At which biaxial strain in the (001) plane does the density of states near the Fermi level of HfVO4 (Cmmm) come to 0.632 states/eV per atom, to within 0.002 states/eV per atom? We answer this question with PBEsol calculations in GPAW 26.7.0. Calculations are available only at the following settings: -3, -1.5, 0, +1.5 and +3 %.

At 0 %, the initial run gives 0.590 states/eV per atom. This value is too low. One run alone cannot show which way to go, so we next calculate at +3 %, with the result 0.637 states/eV per atom. The target lies between the results at 0 % and +3 %. We therefore try +1.5 %, which lies between them, and obtain 0.632 states/eV per atom. This agrees with the target within the tolerance, and the search concludes.